Looking through crystals of space group Pmn2_1 for a suitable phonon-limited resistivity at 300 K

The task is to find which of 8 crystals of space group Pmn2_1 comes to a phonon-limited resistivity at 300 K of 18.08 μΩ cm, allowing 0.40 μΩ cm. The candidates are calculated with PBEsol in the unnamed plane-wave code, one at a time.

The table below lists the Drude plasma energy of each candidate, taken from earlier calculations.

| candidate | Drude plasma energy (eV) |
|---|---|
| HfTiN | 3.691 |
| AuSnSb | 4.833 |
| TiWN | 4.664 |
| ZrTiN | 3.700 |
| NbWC | 5.184 |
| CuSnSb | 6.039 |
| VWC | 4.832 |
| WMoC | 5.986 |

For crystals of space group Pmn2_1, previous calculations suggest that a higher Drude plasma energy usually goes together with a smaller value of the phonon-limited resistivity at 300 K. The search made use of this trend. The first candidate is TiWN, and its phonon-limited resistivity at 300 K comes out as 21.62 μΩ cm. Since the result is above the target, a crystal with a higher Drude plasma energy is chosen next. This is NbWC, whose Drude plasma energy is 5.184 eV, and it gives 17.91 μΩ cm. With this value inside the tolerance, this crystal is the one that was looked for.